For ZrTi3O8 (C222), the biaxial strain in the (010) plane was sought at which the band gap equalled 3.593 eV to within 0.030 eV. The band gap was calculated with HSE06 using VASP. The crystal structures had been relaxed beforehand with PBE. Only the settings -1.5, 0, +1.5 and +3 % were accessible to the calculations.

A first calculation was carried out at +3 % and gave 3.417 eV. Because the opening run sat at an extreme of the range and its result fell short of the target, the search continued from the one side left open. Setting 0 % was tried next and yielded 3.678 eV.

A straight line through the last two results reached the target at about +1.0 %. The nearest available setting was +1.5 %, which gave 3.537 eV. No available setting met the tolerance. The target, 3.593 eV, fell between the results at 0 % and +1.5 %, and of these +1.5 % came nearest, giving 3.537 eV. Linear interpolation between them suggested a setting of about +0.9 %.

The runs described above are listed below in the order in which they were made.

| strain (%) | band gap (eV) |
|---|---|
| 3 | 3.417 |
| 0 | 3.678 |
| 1.5 | 3.537 |